Which of 11 crystals that contain gallium has a formation energy of −0.658 eV/atom, to within 0.070 eV/atom? We calculate the formation energy for one candidate at a time, using PBE in VASP 6.6.1.

From earlier calculations we already know the mean nearest-neighbour distance of each candidate:

| candidate | structure | mean nearest-neighbour distance (Å) |
|---|---|---|
| GaInO3 | Cm | 1.98 |
| Ga2InP3 | Cm | 2.41 |
| GaIn3Ag3Au | Amm2 | 2.92 |
| Al2Ga3InAs2N4 | Cm | 2.05 |
| Ga2In2SbAs2P | Pmm2 | 2.54 |
| Ga4SbAs3 | P-43m | 2.53 |
| AlGaBN3 | P3m1 | 1.74 |
| GaIn7 | Cmmm | 3.24 |
| GaAg2 | P-62m | 2.77 |
| Ga3B2Sb2P3 | R3m | 2.27 |
| AlGaIn2O6 | R3 | 1.98 |

For crystals that contain gallium, earlier results suggest that the formation energy is mostly higher where the mean nearest-neighbour distance is larger. This is our guide in choosing the next candidate. We start with Ga2InP3, whose formation energy comes out as −0.324 eV/atom. Too high. Following the rule of thumb, we move to a smaller mean nearest-neighbour distance and try Ga3B2Sb2P3 (2.27 Å), which gives 0.043 eV/atom. With Ga3B2Sb2P3, we have moved away from the target despite the rule of thumb. The mean nearest-neighbour distance alone does not decide the result, and we carry on searching. Since the value is too high, we look for a smaller mean nearest-neighbour distance. AlGaBN3 has 1.74 Å, and its result is −0.698 eV/atom. That is within the tolerance. AlGaBN3 has the required value, −0.698 eV/atom, found in three runs.